Among 12 films with (11-20) faces, I'm looking for one whose surface energy comes to 2.023 J/m², within 0.100 J/m². Method: r2SCAN in the unnamed code, one candidate per run. We already have the mean nearest-neighbour distance for all candidates from earlier calculations:

```
candidate          crystal structure    film  mean nearest-neighbour distance (Å)
Al3As2P(11-20)                  P3m1  10.0 Å                               2.3877
Al2O3(11-20)                     R-3   7.2 Å                               1.7963
Zr3NbC2N2(11-20)                R-3m   8.1 Å                               2.1752
InGaZnO4(11-20)                  R3m   6.7 Å                               1.9315
Pb5Te2Se2S(11-20)                R3m   8.8 Å                               2.8651
Si3C(11-20)                      R3m   8.5 Å                               1.9885
ScInCu2O4(11-20)               P-3m1   8.1 Å                               1.8834
InN(11-20)                  wurtzite  10.7 Å                               2.1192
CaCu2S2(11-20)                 P-3m1   3.8 Å                               2.3232
CaRu2O6(11-20)                 P-31m   7.8 Å                               1.9022
SrAlGe(11-20)                  P-6m2  10.7 Å                               2.7756
TaNbC2(11-20)                   R-3m   4.7 Å                               2.1691
```

Among films with (11-20) faces, a larger mean nearest-neighbour distance has mostly gone with a lower surface energy in earlier results, so the search uses that as a guide.

Al3As2P(11-20) goes first and comes out at 0.902 J/m². That's too low, so next is a crystal with a smaller mean nearest-neighbour distance: Si3C(11-20), at 1.9885 Å. It gives 1.025 J/m². Too low. Going to a smaller mean nearest-neighbour distance, I picked Al2O3(11-20) (1.7963 Å), which gives 1.953 J/m². That is the one. Finished after three runs.